## Tuning the mean nearest-neighbour distance of InCuO2 (R-3m) by strain along [0001] under uniaxial stress

Target: a mean nearest-neighbour distance of 1.9230 Å for InCuO2 (R-3m), within 0.0010 Å. Calculations with r2SCAN in VASP 6.6.1 search over strain along [0001] under uniaxial stress. Only the settings -3, -2, -1 and 0 % are available for runs.

At −3 %, the result is 1.9008 Å. It is known that stretching a crystal usually moves its atoms apart. With the current value too low, the next setting is −1 %, giving 1.9155 Å. A linear estimate from the last two runs puts the target near 0.0 %. The closest setting, 0 %, yields 1.9236 Å. The result lies within tolerance, and the search is complete after three runs.